**Lu2YScO6 (R3): biaxial strain in the (11-20) plane required for a given strain normal to the plane**

The biaxial strain in the (11-20) plane at which the strain normal to the plane of Lu2YScO6 (R3) equals −0.34 %, to within 0.06 %, is found by calculations in UPET 0.3.1 with PET-OMat-S. The calculations are restricted to the settings -1, -0.5, +0.5 and +1 %.

Starting at −1 % gives 0.62 %.

With the value too high, the next setting is chosen on the side indicated by physics: a crystal that is stretched in a plane usually gets thinner across it. This gives +0.5 %, with the result −0.33 %.

The deviation from the target −0.34 % is within the tolerance. The search ends here.